**SiGe3O8 (C2/m): adjusting the share of Ge replaced by Sn to reach a set lattice parameter c**

The task in this exercise is to find the share of Ge replaced by Sn that brings the lattice parameter c of SiGe3O8 (C2/m) to 4.61 Å, to within 0.02 Å, using PBEsol as implemented in VASP. Calculations are available only at the following settings: 0, 33.3, 66.7 and 100 %.

The first run, at 33.3 %, gives 4.47 Å.
Because the result is too low and one run gives no direction, we add a run at 100 %, which yields 4.68 Å.
From a linear estimate based on the last two results, the target lies near 78 %. At 66.7 %, the closest setting, the result is 4.60 Å.
Here the result meets the target within the tolerance, and the search is complete after three runs.

Each run described so far appears in the following table, in order of execution.

```
share replaced (%)  c (Å)
33.3                 4.47
100                  4.68
66.7                 4.60
```